Among 10 films with (11-20) faces that contain nitrogen, one with a surface energy of 2.020 J/m², within 0.060 J/m², was sought by calculating candidates in sequence with GPAW 26.7.0 and PBEsol. Earlier calculations give the mean nearest-neighbour distance for every candidate, as shown below.

```
candidate         crystal structure   film  mean nearest-neighbour distance (Å)
In2PN(11-20)                   P3m1  3.8 Å                               2.1521
TaWN2(11-20)                   P3m1  9.1 Å                               1.9950
Al2CuSiN4(11-20)              P-6m2  4.7 Å                               1.8230
MgGeN2(11-20)                  P3m1  9.6 Å                               1.8659
TaN(11-20)                  WC type  7.3 Å                               2.1347
LuCuIN(11-20)                  P3m1  7.4 Å                               2.1212
Ba2N(11-20)                    R-3m  3.9 Å                               2.4862
ZnGeN2(11-20)                   R3m  4.8 Å                               1.8366
HgSnN2(11-20)                  P3m1  7.1 Å                               2.0734
Al3AsN2(11-20)                 P3m1  6.5 Å                               1.9467
```

Among films with (11-20) faces that contain nitrogen, a larger mean nearest-neighbour distance has mostly gone with a lower surface energy in earlier results. This guided the choice of candidates.

A first calculation for TaWN2(11-20) gave 1.354 J/m². This is too low, so I turned to a crystal with a smaller mean nearest-neighbour distance: ZnGeN2(11-20), whose mean nearest-neighbour distance is 1.8366 Å. It gave 1.497 J/m². To bring the value up, I chose Al2CuSiN4(11-20), whose mean nearest-neighbour distance is smaller at 1.8230 Å. Its result was 2.040 J/m². This crystal is the one that was sought, and the search ended after three runs.